## Biaxial strain in its plane required for a target minimum direct gap in WTe2 (single layer)

For WTe2 (single layer), the biaxial strain in its plane giving a minimum direct gap of 1.185 eV, within 0.010 eV, was sought. The runs used LAK in VASP 6.6.1. Runs were available for -0.8, 0, +0.8 and +1.6 %, and only for these.

At +1.6 %, the starting point, the result was 0.946 eV. The first run used a setting at one end of the range and gave a value that was too low. The search therefore moved to the only side left and tried 0 %, which gave 1.097 eV. From the last two runs, a linear estimate placed the target near -0.93 %. Since -0.8 % was the closest available setting, it was used, giving 1.184 eV. This was within the tolerance, and the search ended after three runs.